# Tuning the volume per atom of GaInS2 (P-6m2) by biaxial strain in the (0001) plane

At what biaxial strain in the (0001) plane would the volume per atom of GaInS2 (P-6m2) reach 24.59 Å³, within 0.04 Å³? Calculations with PBE+D3(BJ) in GPAW 26.7.0 were used to find out. Only a fixed set of settings was available for the simulations: 0, +0.75, +1.5 and +2.25 %.

Starting at 0 %, the calculation returned 23.88 Å³. The value so far was too low. Since stretching a crystal usually gives it more volume, the next run used +1.5 %, which gave 24.37 Å³. Drawing a straight line through the two latest results suggested about +2.17 %. The nearest setting, +2.25 %, gave 24.61 Å³. The value was within the tolerance of the target, which ended the search after three runs.